The exercise asked at which share of F replaced by Cl the formation energy of Rb2KAsF6 (Fm-3m) reached -2.612 eV/atom, within 0.050 eV/atom. Calculations with SevenNet-l3i5+D3(BJ) in SevenNet were used to answer it. Calculations were limited to the settings 0, 50, 83.3 and 100 %.

At 100 %, the first calculation gave -1.601 eV/atom. With the first run at the end of the available range and its result too high, every remaining candidate lay on one side. We took 50 % next and obtained -2.114 eV/atom.

A straight line through the last two runs reached the target at about 1 %. The nearest available setting was 0 %, which gave -2.641 eV/atom. This was within the tolerance of the target, and the search ended after three runs.